**Searching crystals of space group R3m that contain sulfur for a wanted minimum direct gap**

Our question: which of 9 crystals of space group R3m that contain sulfur has a minimum direct gap of 2.099 eV, within 0.070 eV? We calculate the minimum direct gap for one candidate at a time, with r2SCAN in the unnamed plane-wave code.

From earlier calculations, we have the following values of mean nearest-neighbour distance.

| candidate | mean nearest-neighbour distance (Å) |
|---|---|
| GeSnSeS | 2.670 |
| AgCSN | 1.544 |
| Al4CdAs4S | 2.433 |
| Zn2CdHgS4 | 2.403 |
| CuCSN | 1.469 |
| Zn5Cd2S7 | 2.357 |
| Zn3HgSeS3 | 2.388 |
| AuCSN | 1.515 |
| ZnAlPS | 2.320 |

Among crystals of space group R3m that contain sulfur, a larger mean nearest-neighbour distance mostly goes with a smaller minimum direct gap. This guides our choice.

Candidate one is AgCSN, with a result of 3.007 eV. Too high, so the next pick has a larger mean nearest-neighbour distance. That is ZnAlPS, at 2.320 Å, and it comes out at 2.605 eV. Above the target, so the next candidate should have a larger mean nearest-neighbour distance. Al4CdAs4S, at 2.433 Å, gives 2.053 eV. This crystal meets the target, 2.099 eV, and we stop after three runs.